This page tracks a search among 13 elemental crystals. The goal is a Young's modulus of 219.6 GPa, give or take 20.0 GPa. Candidates are calculated one by one with MEAM in LAMMPS 22 Jul 2025.

For each candidate, the volume per atom is known from earlier calculations. The table lists these values.

\begin{tabular}{lr}
\hline
candidate & volume per atom (Å³) \\
\hline
Zr (P6/mmm) & 23.381 \\
Pd (P6\_3/mmc) & 14.718 \\
Y (hcp) & 33.173 \\
C (diamond) & 5.623 \\
Mg (hcp) & 23.174 \\
Ir (hcp) & 14.168 \\
Si (P6\_3/mmc) & 20.089 \\
Cr (bcc) & 11.956 \\
Co (bcc) & 11.068 \\
Li (fcc) & 21.254 \\
Cu (fcc) & 11.793 \\
Al (P6\_3/mmc) & 16.600 \\
Mg (bcc) & 22.830 \\
\hline
\end{tabular}

Among elemental crystals, a larger volume per atom mostly goes with a lower Young's modulus. This comes from earlier results. It helps us pick the next candidate.

We start with Cu. The result is 137.9 GPa.

The value falls short. Co has a smaller volume per atom, namely 11.068 Å³. We calculate it and get 209.6 GPa.

This is the crystal the search was after. It took two runs to find it.